### Which of the crystals that contain manganese has the wanted mean nearest-neighbour distance?

The goal here is to find, among 11 crystals that contain manganese, a crystal with a mean nearest-neighbour distance of 2.58 Å, within 0.01 Å. Each candidate is calculated separately with MACE-MPA-0 in MACE. For every candidate, the mean atomic mass is already known. It is given in the following table.

| candidate | structure | mean atomic mass (u) |
|---|---|---|
| MnCu2SnSe4 | I-42m | 77.08 |
| MnFe3 | Fm-3m | 55.62 |
| MnFePdPt | Pmmm | 103.07 |
| VMnP2 | P-3m1 | 41.96 |
| Mn2FeCo | F-43m | 56.16 |
| MnCd3Se4 | Pmm2 | 88.51 |
| Mn2CoNiSb2 | R3m | 78.50 |
| Mn5CdS6 | C2/m | 48.29 |
| HfMn2SnO6 | R3 | 50.31 |
| Rb2MnAuCl6 | P-3m1 | 63.55 |
| TaNbMnCr3 | R3m | 80.80 |

Earlier results for crystals that contain manganese show that those with a higher mean atomic mass mostly have a larger mean nearest-neighbour distance. We use this to guide the choice of the next candidate.

We begin with MnFePdPt. Its mean nearest-neighbour distance comes out as 2.68 Å. That is too high. Moving to a lower mean atomic mass, we take MnCd3Se4, whose mean atomic mass is 88.51 u. Its result is 2.63 Å. Drawing a straight line through the previous two points, the target should be near a mean atomic mass of 73.95 u. The nearest remaining candidate is MnCu2SnSe4, at 77.08 u, which gives 2.48 Å. The linear estimate from the last two results is a mean atomic mass of about 84.70 u. The closest remaining candidate is TaNbMnCr3, with 80.80 u, and it yields 2.58 Å. This crystal is the one we were looking for, so the search ends after four runs.